This entry determines, by PBEsol calculations in FLEUR MaX-R8.1, the thickness of a film with (101) faces at which FePt (P4/mmm) attains a net spin moment per atom of 1.682 μB within 0.006 μB. Calculations can be done at 4.4, 6.5, 8.7 and 10.9 Å and at no other settings.

The first run, at 8.7 Å, gives 1.667 μB. This lies too low, but from one point I cannot tell which way the setting should move. A second run at 10.9 Å gives 1.647 μB. The step took the value further from the target, so I move to 4.4 Å on the other side and obtain 1.823 μB. The results at 4.4 Å and 8.7 Å fall on either side of the target. A run at 6.5 Å, in between, gives 1.682 μB. The result 1.682 μB at 6.5 Å lies close enough to 1.682 μB, and I stop here, having made four runs.